## Determination of the biaxial strain in the (110) plane yielding a specified minimum direct gap for Cs2InCuBr6 (I4/mmm)

For Cs2InCuBr6 (I4/mmm), the biaxial strain in the (110) plane that brings the minimum direct gap to 0.941 eV within 0.005 eV was sought through calculations with PBE in GPAW 26.7.0. Only the values -0.75, 0, +0.75 and +1.5 % can be sampled in the calculations.

The first run, at 0 %, gave 0.980 eV. As the value was too high and the direction of change was not yet known, a second run was made at +1.5 %. It gave 1.035 eV. A linear estimate from the last two runs places the target near -1.06 %. The run was made at -0.75 %, the closest setting available, and gave 0.944 eV. The value agrees with the target of 0.941 eV within the tolerance, and the search was therefore stopped after three runs.